This section reports on a search among 10 crystals of space group I4mm that contain sulfur for one with a bulk modulus of 141 GPa, with a tolerance of 5 GPa. Each candidate is calculated in turn with PBEsol in VASP.

The table below records the volume per atom of the candidates, taken from earlier calculations.

| candidate | volume per atom (Å³) |
|---|---|
| SnPb2Se2S | 26.80 |
| Zr3HfSi4S4 | 16.48 |
| K4Li4Te3S | 27.28 |
| Ba2Ca2BiSbS | 34.66 |
| K4Li4SeS3 | 21.73 |
| Cd2SnSe2S | 22.84 |
| Na4Ag4Te2SeS | 22.51 |
| K4Li4TeS3 | 23.18 |
| ZrHf3Si4S4 | 16.27 |
| K4Li4Se3S | 23.13 |

For crystals of space group I4mm that contain sulfur, a larger volume per atom has mostly been accompanied by a lower bulk modulus in earlier results. This relation is used to direct the search. The search started from Cd2SnSe2S, for which the calculated bulk modulus is 65 GPa. As the value is too low, the search moved to a smaller volume per atom, taking ZrHf3Si4S4 (16.27 Å³). The outcome was 145 GPa. This crystal meets the requirement, and the search is accordingly closed.